The question here is at which pressure the mean nearest-neighbour distance of Fe3CoNi2 (Pmmm) reaches 2.4961 Å, within 0.0020 Å, and we answer it with PBE calculations in the unnamed code. We're limited here, because the only settings available for a run are 0, 2.5, 5 and 7.5 GPa.

First we try 0 GPa. That gives 2.5162 Å. What we have so far is too high. Physics helps here: pressure usually brings the atoms closer together. Following that, the next setting is 5 GPa, and it gives 2.4953 Å. That is within the tolerance of the target, so the search stops here. Interpolated between the runs, the setting for exactly 2.4961 Å would be about 4.81 GPa.